How the strain along [001] under uniaxial stress controls the volume per atom of AlGa4InN6 (Cmmm)

Calculations with r2SCAN in the unnamed code are used to find a strain along [001] under uniaxial stress for AlGa4InN6 (Cmmm). At that setting, the volume per atom should equal 9.80 Å³ within 0.01 Å³. The choice of setting is limited. A run can be made at -1.6, -0.8, 0, +0.8 and +1.6 % only.

We begin at 0 %. The result is 9.83 Å³. So far the result is too high. It is known that stretching a crystal usually gives it more volume. The search therefore moves to -0.8 %. The value there is 9.80 Å³. The target of 9.80 Å³ is thus met. The search required two runs.